### Searching among crystals of space group Fmm2 that contain molybdenum for a chosen formation energy

The question here is which of 11 crystals of space group Fmm2 that contain molybdenum has a formation energy of -0.057 eV/atom, to within 0.010 eV/atom. I calculated the formation energy of the candidates one after another with r2SCAN, using VASP. The mean atomic mass of each candidate is already known and is listed in the table below.

| candidate | mean atomic mass (u) |
|---|---|
| Co5Ir3Mo8 | 102.43 |
| WMo3N4 | 65.96 |
| Nb3W2Mo2 | 119.76 |
| TaWMoSi6 | 69.92 |
| NbWMo | 124.23 |
| Mo3Si4Ge2 | 60.61 |
| TaW3Mo | 165.68 |
| Co3Ir5Mo8 | 119.09 |
| TaWMo | 153.58 |
| W2MoSi4Ge2 | 80.14 |
| NbWMoSi6 | 60.13 |

I chose candidates using a trend seen in earlier results for crystals of space group Fmm2 that contain molybdenum: those with a higher mean atomic mass mostly also have a higher formation energy. I began with Mo3Si4Ge2 and found a formation energy of -0.319 eV/atom. The value falls short of the target. I therefore chose a candidate with a higher mean atomic mass, namely Co3Ir5Mo8 (119.09 u), and obtained -0.141 eV/atom. A linear estimate from the last two results places the target near a mean atomic mass of 146.69 u. The nearest remaining candidate is TaWMo, with 153.58 u, which gave -0.077 eV/atom. A straight line through the last two results puts the target at a mean atomic mass of about 164.36 u. Of the remaining candidates, TaW3Mo comes closest, at 165.68 u, and it gave -0.052 eV/atom. This crystal is therefore the one I was looking for.